Sought: the thickness of a film with (101) faces at which the electron affinity of Li2PdH4 (I4/mmm) reaches 3.73 eV, within 0.04 eV. This is answered by calculations with SCAN in VASP 6.6.1. The geometries used here come from an earlier relaxation with PBE. Only the settings 3.7, 7.4, 11 and 14.7 Å can be used for runs.

First, 7.4 Å is tried, giving 3.45 eV.

The result falls short of the target. To learn the direction, a second run is made at 11 Å. It gives 3.64 eV.

The last change moved toward the target without reaching it. At 14.7 Å, further along, 3.73 eV is obtained.

This is close enough to the target. The search was completed in three runs.